Calculations with r2SCAN+D3(BJ) in the unnamed code determine the pressure that brings the maximum zone-centre phonon frequency without LO shift of H2C7S6 (P-1) to 3200.7 cm⁻¹ within 1.0 cm⁻¹. Calculations can be run at 0, 2, 4 and 6 GPa and at no other settings.

At 0 GPa the value is 3177.4 cm⁻¹. With the value from the extreme setting too low, the search moves inward to 4 GPa, which gives 3192.9 cm⁻¹. The last two runs, joined by a straight line, put the target near 6.0 GPa. At 6 GPa, the closest setting available: 3201.2 cm⁻¹. That matches 3200.7 cm⁻¹ within tolerance, and the search stops here, after three runs.